Target: an effective electron mass of 0.4 mₑ, within 0.1 mₑ, among 11 crystals that contain hafnium. Candidates are run one by one with TPSS in Quantum ESPRESSO. Structural relaxation used a different method, r2SCAN. Earlier calculations give the following minimum direct gap for the candidates.

| candidate | minimum direct gap (eV) |
|---|---|
| HfSiS4 (I4_1/amd) | 2.13 |
| ZrHf3O8 (P-4m2) | 4.62 |
| NaLaHf2O6 (Fm-3m) | 3.36 |
| Zr3HfO8 (P1) | 3.92 |
| Ba2HfTiO6 (P4/mmm) | 2.64 |
| HfSiC2 (P6_3mc) | 1.15 |
| ZrHfO4 (P2_1) | 3.99 |
| HfSiO4 (P-3m1) | 4.37 |
| SrHfAl2O6 (P4/mmm) | 2.95 |
| HfTi3O8 (Pmmm) | 2.12 |
| HfO2 (fluorite) | 3.94 |

Guide for crystals that contain hafnium, from earlier results: a larger minimum direct gap mostly comes with a larger effective electron mass.

First: ZrHfO4, with an effective electron mass of 1.4 mₑ. Too high, so next is HfTi3O8, with its smaller minimum direct gap (2.12 eV). It comes out at 1.0 mₑ. That is too high, so a crystal with a smaller minimum direct gap is next: HfSiC2, at 1.15 eV. It gives 0.3 mₑ. This is the crystal that was sought, and the search ends.